# Which pressure brings CaSnB2O6 (R-3) to the wanted volume per atom

I searched for the pressure at which the volume per atom of CaSnB2O6 (R-3) is 10.867 Å³, give or take 0.050 Å³, using PET-OMat-S in UPET 0.3.1. Only 0, 3, 6 and 12 GPa are available as settings for these runs.

The first run, at 0 GPa, gave 11.412 Å³.

With the current value too high, and given that pressure lowers the volume per atom, the sensible next step was 6 GPa. It produced 10.859 Å³. That was close enough, so the search ended after two runs.